Which of 12 crystals that contain gallium reaches a band gap of 2.80 eV, within 0.07 eV? LDA calculations in CP2K test one candidate at a time. Relaxation of the structures was done earlier with PBEsol, not with the method used here.

Already known for all candidates is the mean atomic mass:

| candidate | mean atomic mass (u) |
|---|---|
| GaInAsN (P3m1) | 68.37 |
| GaIn2TlTe4 (I222) | 126.77 |
| Sc2Al3Ga (R-3m) | 40.10 |
| AlGa2BAs4 (P3m1) | 59.62 |
| Ga2Ag2SeS3 (Fmm2) | 66.29 |
| Ga4CdSnO8 (F-43m) | 45.57 |
| GaAlAs2 (Pmc2_1) | 61.64 |
| YAlGa2N4 (Pm) | 38.92 |
| Ga2SbAs (F-43m) | 84.03 |
| ScGa3In2N6 (Cm) | 47.32 |
| AlGa3As3P (R3m) | 61.49 |
| Al6GaN7 (R3m) | 23.55 |

Since a higher mean atomic mass has mostly meant a smaller band gap for crystals that contain gallium in earlier results, the next candidate is picked by its mean atomic mass.

First candidate: Ga4CdSnO8, with a band gap of 0.37 eV. The result is too low. Next comes Al6GaN7, whose mean atomic mass is lower (23.55 u). It gives 2.79 eV. This is the crystal that was wanted, and the search ends.